## Screening films that contain chromium for a target net spin moment per atom

The aim is to find which of 11 films that contain chromium has a net spin moment per atom of 0.720 μB, within 0.020 μB. The net spin moment per atom is calculated for one candidate at a time with PBE in the unnamed plane-wave code.

Earlier calculations give the mean nearest-neighbour distance for every candidate, as shown in the following table.

| candidate | crystal structure | film | mean nearest-neighbour distance (Å) |
|---|---|---|---|
| Cr3Te4(001) | C2/m | 6.1 Å | 2.562 |
| ZrHfCrN3(110) | I4mm | 4.5 Å | 2.131 |
| MnCr2Te6(001) | – | 8 Å, Cr at the surface | 2.628 |
| CrAgTe2(11-20) | R3m | 4.1 Å | 2.665 |
| Cr2Fe3Sb10(001) | – | 8 Å, Cr at the surface | 2.571 |
| Li2CrO3(010) | Cc | 4.2 Å | 1.782 |
| NaCr2S4(110) | P2/m | 14.9 Å | 2.395 |
| CrCoSi2(001) | P2_1 | 13.7 Å | 2.321 |
| CrNiTeSe(11-20) | – | 8 Å, Se at the surface | 2.513 |
| CrCo2Si(110) | Heusler | 8.0 Å | 2.357 |
| VCrPt4(100) | C2/m | 16.8 Å | 2.675 |

Earlier results for films that contain chromium show that those with a larger mean nearest-neighbour distance mostly have a larger net spin moment per atom. This guides the choice of the next candidate.

For the first candidate, CrAgTe2(11-20), the net spin moment per atom comes out as 0.750 μB. The result is too high, so the next candidate has a smaller mean nearest-neighbour distance: MnCr2Te6(001), at 2.628 Å. It gives 0.804 μB. The value for MnCr2Te6(001) went the wrong way, which shows that mean nearest-neighbour distance does not fully determine the result. The search continues. Since the value is above the target, a crystal with a smaller mean nearest-neighbour distance is chosen next. This is Cr3Te4(001) (2.562 Å), which gives 0.804 μB. Above target. Next is NaCr2S4(110), chosen for its smaller mean nearest-neighbour distance (2.395 Å), with the result 0.714 μB. The result matches the target of 0.720 μB within the tolerance, so this crystal is the one sought.